Search among crystals that contain hafnium for a target volume per atom

Among 12 crystals that contain hafnium, one with a volume per atom of 13.34 Å³, within 0.20 Å³, was sought. Each candidate was calculated in turn with PBEsol in Quantum ESPRESSO 7.5.

The table below lists the known mean atomic mass of each candidate.

```
candidate   structure  mean atomic mass (u)
Hf3Al2W3C4       P3m1                 99.08
Sr2HfRuO6        C2/m                 55.08
Hf2N           rutile                123.66
HfPbN2         P4/nmm                103.43
HfTi5Si4         P4/m                 53.02
Hf2VB6           R-3m                 52.53
Hf5TiN6        P4/mmm                 85.36
Hf2NiCu          Amm2                119.80
BaHfTi2O6      P4/mmm                 50.75
HfRu2Si2       I4/mmm                 87.36
Hf3Nb2WN6        Cmmm                 82.43
Hf5C2N3          R-3m                 95.85
```

Earlier results for crystals that contain hafnium showed that those with a higher mean atomic mass mostly had a larger volume per atom. This guided the choice of candidates. First, Hf2VB6 was calculated: 9.14 Å³. The value was below the target. A higher mean atomic mass was needed, and Hf3Al2W3C4, at 99.08 u, gave 13.23 Å³. This crystal met the target within the tolerance, so the search ended here.